**Searching among crystals that contain lithium for a given band gap**

Among 14 crystals that contain lithium, which one has a band gap equal to 8.839 eV, to within 0.200 eV? We answer this by calculating the band gap of candidates in turn, using PBE in VASP.

The known mean atomic masses of the candidates are these.

```
candidate,mean atomic mass (u)
Li2Mn3CoO8 (R-3m),26.1
LiF (rock salt),13.0
LiZnN (half-Heusler),28.8
LiZn (Cmmm),36.2
Li2AgSn (Heusler),60.1
LiTa2Au (Pmmm),141.5
Li10PNCl4 (Pm),16.0
Li3Zn2SbO6 (C2/m),30.8
LiNbH3O (P-1),19.8
K2LiOs2O6 (R-3),51.1
KLiZrS3 (Cmcm),38.9
Li8SnO6 (R-3),18.0
Li6MgCl8 (Fm-3m),23.3
Li6S2ICl (P4/mmm),26.8
```

In earlier results for crystals that contain lithium, those with a higher mean atomic mass have mostly had a smaller band gap, so we choose candidates with this in mind.

The first candidate is LiZnN, whose band gap comes out at 0.532 eV. The result is below the target. The next candidate should have a lower mean atomic mass, and LiF, at 13.0 u, gives 8.884 eV. This is the crystal that meets the target of 8.839 eV, and we stop after two runs.